The aim here is a maximum zone-centre phonon frequency without LO shift of 372.38 cm⁻¹ for Al2AsP (P3m1), accurate to 0.60 cm⁻¹, and the setting to vary is the biaxial strain in the (0001) plane. All runs use MACE-MPA-0 in MACE 0.3.16. It is worth stating the constraint explicitly: the only settings available for runs are 0, +1, +2 and +3 %.

A first run at +3 % yields 369.26 cm⁻¹. The first run used a setting at one end of the available range, and its value came out too low. Only settings on one side remain, so the next run uses +2 %. It gives 372.50 cm⁻¹. This result is within the tolerance, so the search is finished.